We look for the strain along [100] under uniaxial stress that brings the mean nearest-neighbour distance of HfVN2 (P4/mmm) to 2.1830 Å, within 0.0010 Å, using PBE calculations in VASP. Only the settings -3.6, -2.4, -1.2 and 0 % are available for runs.

The first run, at 0 %, gives 2.1930 Å. The result so far is too high. As stretching a crystal usually moves its atoms apart, the search moves to -2.4 %, which yields 2.1791 Å.

The last two runs give a linear estimate of about -1.7 %. At -1.2 %, the nearest available setting, the result is 2.1853 Å. Neither -2.4 % nor -1.2 %, which are neighbours, gives a result within the tolerance of the target, although 2.1830 Å lies between their results. The best is -1.2 % at 2.1853 Å. Interpolating linearly gives about -1.6 % for the target.